Tuning the strain normal to the plane of Mg3P2 (Pn-3m) by biaxial strain in the (111) plane

The biaxial strain in the (111) plane is sought at which the strain normal to the plane of Mg3P2 (Pn-3m) comes to 0.687 %, within 0.090 %. The strain normal to the plane is calculated with PBE in SIESTA. Runs can be made only at -1.5, -0.75, +0.75 and +1.5 %.

The first run is at -1.5 % and gives 0.869 %.

The value is too high. Given that a crystal that is stretched in a plane usually gets thinner across it, the appropriate next setting is +0.75 %. The run with +0.75 % gives -0.442 %.

Target bracketed by -1.5 % and +0.75 %. Next: -0.75 %, giving 0.433 %.

Search ended without a match. Adjacent settings -1.5 % and -0.75 % bracket 0.687 %, yet neither is within the tolerance. The nearer result is that of -1.5 %, 0.869 %. By linear interpolation, the target would be reached at about -1.19 %.

All runs described above are listed below in the order in which they were made.

```json
[
  {"strain (%)": -1.5, "normal strain (%)": 0.869},
  {"strain (%)": 0.75, "normal strain (%)": -0.442},
  {"strain (%)": -0.75, "normal strain (%)": 0.433}
]
```